Finding the biaxial strain in the (001) plane that gives SiGeSn2O8 (Pmmm) a chosen in-plane stress

We look for the biaxial strain in the (001) plane that brings the in-plane stress of SiGeSn2O8 (Pmmm) to -4.58 GPa, allowing a tolerance of 0.60 GPa. The calculations use PET-OMat-S+D3(BJ) in UPET. Since calculations could be done at -1, -0.5, +0.5 and +1 % only, the question must be answered among these values.

At +0.5 %, the starting point, the result is 2.78 GPa. Because more stretching needs more tensile stress and the current value is too high, the search moves to -1 %. The result there is -5.98 GPa.

Between -1 % and +0.5 % the result must cross the target. At -0.5 %, within that interval, we obtain -2.91 GPa. Neither -1 % nor -0.5 % gives a result within the tolerance, although -4.58 GPa lies between their results and the two are adjacent settings. The best we can report is -1 %, with -5.98 GPa. A linear estimate places the target near -0.77 %.